## Tuning the volume per atom of SiGe (R-3m) by strain along [11-20] under uniaxial stress

Sought: the strain along [11-20] under uniaxial stress at which SiGe (R-3m) has a volume per atom of 23.27 Å³, within 0.02 Å³. Calculated with GFN1-xTB in tblite 0.8.0. Calculations can be run at -2, -1, 0, +1 and +2 % only.

The search starts at 0 %, with a result of 23.17 Å³. The value so far is too low. Since stretching a crystal usually gives it more volume, the next run uses +2 %, which gives 23.38 Å³.

Taking the last two runs as a straight line, the target falls at about +1.0 %. The closest setting available, +1 %, yields 23.28 Å³. The target is met at +1 % with 23.28 Å³, after three runs.

Each run described above appears in the following table, in chronological order.

```
strain (%)  volume per atom (Å³)
0                          23.17
2                          23.38
1                          23.28
```